# Finding the pressure that gives CoGe2 (Cmce) a desired mean nearest-neighbour distance

We next determine the pressure that gives CoGe2 (Cmce) a mean nearest-neighbour distance of 2.402 Å, within 0.002 Å, through a series of LDA calculations in CP2K. Runs are available at 0, 2, 4 and 8 GPa and at no other settings.

At 0 GPa, the starting point, the result is 2.423 Å.

The value so far is too high. Since pressure usually brings the atoms closer together, the next run moved to 2 GPa, which gave 2.412 Å.

A straight line through the last two runs reaches the target at about 3.8 GPa. The nearest available setting is 4 GPa, which gives 2.402 Å.

This is close enough to 2.402 Å to satisfy the tolerance, and the search stops at this point.